Our target is a density of 9.03 g/cm³, with a tolerance of 0.20 g/cm³. The candidates are 12 crystals of space group Cmmm. We compute their densities one by one with PBEsol in VASP 6.6.1.

Each candidate's mean atomic mass is given below. These values are known before the search begins.

\begin{tabular}{lr}
\hline
candidate & mean atomic mass (u) \\
\hline
ZrCoH2 & 38 \\
TiMo3 & 84 \\
Sr3HfTa2O9 & 63 \\
NbW3 & 161 \\
VSi & 40 \\
ZrHfTi2O8 & 41 \\
Rb2Ca2BrCl5 & 51 \\
FeCo3 & 58 \\
Al3CoNi2 & 43 \\
HfTi2TaO8 & 49 \\
LaSn2 & 125 \\
CdSn2Pb3Te4Se2 & 137 \\
\hline
\end{tabular}

For crystals of space group Cmmm, earlier results link the mean atomic mass to the density. A higher mean atomic mass mostly comes with a higher density. The search follows this trend.

The search begins with ZrHfTi2O8, which gives 5.97 g/cm³.

Too low. Next comes TiMo3, with a higher mean atomic mass of 84 u. It yields 9.07 g/cm³.

This is within the tolerance. So this crystal is the one we were looking for.